Target: a minimum direct gap of 0.893 eV, within 0.100 eV, among 8 crystals of space group Cmm2. Each candidate is calculated in turn using mBJ in VASP. Before the calculations, the structures were relaxed using PBEsol.

Listed below is the mean atomic mass of each candidate, known beforehand.

```json
[
  {"candidate": "Hf2SiGeO8", "mean atomic mass (u)": 48.81},
  {"candidate": "HfGe2SnO8", "mean atomic mass (u)": 47.54},
  {"candidate": "Zr2SiGeO8", "mean atomic mass (u)": 34.26},
  {"candidate": "Al2In2SbP3", "mean atomic mass (u)": 62.29},
  {"candidate": "SiGeSn2O8", "mean atomic mass (u)": 38.84},
  {"candidate": "SiGePb2O8", "mean atomic mass (u)": 53.59},
  {"candidate": "Ga2In2SbP3", "mean atomic mass (u)": 72.97},
  {"candidate": "NaSn2BiO6", "mean atomic mass (u)": 56.54}
]
```

The choice is guided by earlier results for crystals of space group Cmm2: where the mean atomic mass is higher, the minimum direct gap is mostly smaller.

1. The first candidate is Al2In2SbP3, with a minimum direct gap of 1.051 eV.
2. As the value is above the target, Ga2In2SbP3 is chosen next for its higher mean atomic mass of 72.97 u. It yields 0.828 eV.

This crystal is the one sought, and the search ends.